## Finding the biaxial strain in the (110) plane that gives AlGaNi2 (P4/mmm) a specified density

The task is to find the biaxial strain in the (110) plane at which the density of AlGaNi2 (P4/mmm) reaches 7.17 g/cm³, within 0.01 g/cm³. This is answered by calculations with PBE in VASP. Only the settings -2, -1, 0, +1 and +2 % are available for the runs.

A first run is made at 0 %. It gives 7.25 g/cm³. It is known that stretching a crystal usually lowers its density. As the value so far is too high, the next setting lies on the side this indicates, and the run at +2 % gives 7.17 g/cm³. This is within the tolerance, and the search ends here.